We sought, among 11 crystals that contain silver, a crystal with a band gap of 4.740 eV to within 0.090 eV. Candidates were calculated one after another with HSE06@PBE using GPAW. The structures entering these calculations had been optimized with PBEsol.

The following table gives the known mean atomic mass of each candidate.

| candidate | structure | mean atomic mass (u) |
|---|---|---|
| KTa2AgO6 | R32 | 60.49 |
| TaAgS3 | Pnma | 77.00 |
| RbAg3IBrCl2 | P4/mmm | 85.85 |
| Ag2GePbS4 | I-4 | 77.98 |
| NaTaNbAgO6 | R3 | 50.07 |
| AlGaAg2S4 | I-4 | 55.09 |
| NbAg3S4 | P-43m | 68.09 |
| Ag2S | Cmcm | 82.60 |
| AlAgSeS | I2_12_12_1 | 61.47 |
| Ag5PS4I2 | Amm2 | 79.36 |
| Cs4AgRhC4 | P-3m1 | 79.05 |

The choice of candidates was guided by earlier results for crystals that contain silver, in which a higher mean atomic mass mostly goes with a smaller band gap. The first candidate, Ag5PS4I2, gives a band gap of 2.079 eV. To raise the result, we selected a crystal with a lower mean atomic mass: AlGaAg2S4, at 55.09 u. Its calculation yields 2.639 eV. The value lies below the target. The next candidate, NaTaNbAgO6, has a lower mean atomic mass of 50.07 u and gives 4.762 eV. This agrees with the target of 4.740 eV within the tolerance, so this crystal is the one sought, identified after three runs.